The aim is to find the share of Ti replaced by Nb that gives TiB2 (P6/mmm) a distance to the site's neighbours of 2.4020 Å, to within 0.0002 Å. We run calculations with r2SCAN in the unnamed code to find it. The runs are limited to 0, 4.17, 6.25 and 12.5 %.

The first run is at 6.25 %. It gives 2.4025 Å. This is above the target. We cannot yet tell which way to move. A second run at 12.5 % gives 2.4044 Å.

A straight line through the last two runs reaches the target at about 4.6 %. The nearest setting we can use is 4.17 %. It gives 2.4020 Å. So the target of 2.4020 Å is met within the tolerance. It took three runs.